The goal is an electron affinity of 4.4 eV, within 0.1 eV. The candidates are 10 films that contain magnesium. We compute them one by one using PBE in SIESTA. The atoms were not relaxed in these runs. That step had been done before, with PBEsol. First, the known values. Earlier calculations give each candidate's band gap, as listed here.

```
candidate         crystal structure                    film  band gap (eV)
MgO(110)                  rock salt                   6.0 Å           2.02
Mg2ZnSnO4(110)                 I4mm                   6.5 Å           1.90
Mg4GaBi(11-20)                 R-3m                   4.7 Å           0.30
MgZn4O5(100)                    I-4                   7.2 Å           1.38
MgHgO2(11-20)                  P3m1                  10.1 Å           0.64
Sr2MgB2S6(100)                 C2/m                  14.5 Å           1.47
MgZn2CdS4(11-20)               P3m1                   5.9 Å           2.95
MgGeO3(001)                    C2/c                   5.1 Å           2.82
MgZnHF3(110)                   Cmcm                   4.5 Å           6.31
MgTiO3(0001)                      –  9 Å, Mg at the surface           3.68
```

Among films that contain magnesium, earlier results link the two properties. A larger band gap mostly comes with a smaller electron affinity. That guides the next choice.

Take MgGeO3(001) first. It gives 3.4 eV. That is too low. So we want a crystal whose band gap is smaller. We take MgZn4O5(100), with a band gap of 1.38 eV. It gives 4.4 eV. That is close enough to the target. This crystal is the one, and it took two runs to find.